The runs below search for the biaxial strain in the (010) plane that gives NaLi2F3 (P2/m) a band gap of 7.521 eV, allowing 0.010 eV either way. They were done with PBE in CP2K. The geometries were not relaxed with the method used for the values here, but with PBEsol. The settings covered by the runs are -1, -0.5, 0, +0.5 and +1 %. No other settings can be checked with this data.

The first setting tried is 0 %, and the result is 7.631 eV. That is too high, but one result alone does not tell which way to move. So the next run is at +0.5 %, which gives 7.561 eV. A straight line through the last two runs reaches the target at about +0.79 %. The nearest available setting is +1 %, which gives 7.491 eV. The results for +0.5 % and +1 % bracket the target of 7.521 eV. These are neighbouring settings, and neither gives a result inside the tolerance. The best available is +1 %, which gives 7.491 eV. Drawing a straight line between the two results, the target would be reached at about +0.79 %.